## Target shortest interatomic distance for Al (fcc): search over shear strain ε_xy

This search targets a shortest interatomic distance of 2.807 Å, within 0.003 Å, for Al (fcc), varying the shear strain ε_xy. All runs use r2SCAN in the unnamed plane-wave code. Calculations are available only at the following settings: 0, +0.29, +0.57, +0.86, +1.14, +1.43, +1.71 and +2 %.

A first calculation at 0 % gives 2.824 Å.

The first run used the extreme setting at one end of the available range, and its value was already too high. Only settings on one side of it could therefore bring the value down, and the next run used +0.57 %, which gave 2.808 Å.

This lies within the tolerance of the target value, and the search ends here.